Target: a density of states near the Fermi level of 0.39 states/eV per atom for CuSe (P6_3/mmc), within 0.01 states/eV per atom. Variable: biaxial strain in the (0001) plane. Method: PBE in VASP. The available settings are limited to -1.5, 0, +1.5 and +3 %.

Starting at 0 %, the calculation gives 0.36 states/eV per atom. The result falls short of the target, but one point does not fix the direction. Second run at +1.5 %: 0.39 states/eV per atom. The target is 0.39 states/eV per atom, and this result is within tolerance. The search ends after two runs.